### Screening crystals of four elements for a given effective electron mass

Which of 10 crystals of four elements has an effective electron mass of 0.120 mₑ, within 0.020 mₑ? The effective electron mass is calculated with PBEsol in VASP 6.6.1, one candidate at a time. From earlier calculations, the minimum direct gap is known for each candidate. The values are:

| candidate | minimum direct gap (eV) |
|---|---|
| Mg3ZnSn2O8 (R-3m) | 1.22 |
| MgZn5Te3S3 (P3m1) | 0.43 |
| Mg6Cd2Se3S5 (P3m1) | 1.34 |
| Rb4ZnHgCl8 (Pm) | 3.08 |
| LiGeBO4 (I-4) | 4.97 |
| HfSiGe2O8 (C2) | 4.33 |
| Sc2AlGa2N5 (C2/m) | 1.51 |
| Zn2Cd4SeS5 (P3m1) | 0.64 |
| Mg2ScSe3F (P-6m2) | 1.50 |
| Zr2GeSnO8 (Amm2) | 1.63 |

Earlier results for crystals of four elements show that those with a larger minimum direct gap mostly have a larger effective electron mass. This guides the choice of candidates. The calculation for HfSiGe2O8 comes first and yields 0.583 mₑ. Above target, so the next candidate is Mg6Cd2Se3S5, with a smaller minimum direct gap of 1.34 eV. It gives 0.207 mₑ. A straight line through the two latest results gives a minimum direct gap of about 0.65 eV. Zn2Cd4SeS5 comes nearest with 0.64 eV, and its result is 0.110 mₑ. This crystal is the one sought, and the search stops after three runs.